A target band gap among crystals that contain gallium

Which of 8 crystals that contain gallium has a band gap of 1.528 eV, within 0.060 eV? We calculate the band gap for one candidate at a time with LDA in GPAW 26.7.0. Structure relaxation was done separately, with PBEsol, before these runs.

The following table gives the known mean atomic mass for each candidate.

<table>
<tr><th>candidate</th><th>mean atomic mass (u)</th></tr>
<tr><td>LiGaO2 (I4_1/amd)</td><td>27.17</td></tr>
<tr><td>AlGa4BSb6 (Cm)</td><td>87.27</td></tr>
<tr><td>ScGaCu2O4 (P-3m1)</td><td>38.22</td></tr>
<tr><td>GaInO3 (R32)</td><td>46.51</td></tr>
<tr><td>AlGa3P2N2 (Pm)</td><td>40.76</td></tr>
<tr><td>GaInNiTe4 (I-4)</td><td>107.66</td></tr>
<tr><td>Ga5Sb4As (Cm)</td><td>91.06</td></tr>
<tr><td>Sc2AlGaSe6 (R3)</td><td>66.04</td></tr>
</table>

Earlier results for crystals that contain gallium suggest a rule. Those with a higher mean atomic mass mostly show a smaller band gap, and this steers the choice.

1. Starting with LiGaO2, we get 3.273 eV.
2. Since the value is above the target, the next choice is Sc2AlGaSe6, whose mean atomic mass is higher at 66.04 u. The result is 0.737 eV.
3. The last two results, joined by a straight line, point to a mean atomic mass near 53.92 u. Running GaInO3, whose mean atomic mass of 46.51 u is the nearest among those left, gives 1.570 eV.

The search ends with this crystal, which meets the target after three runs.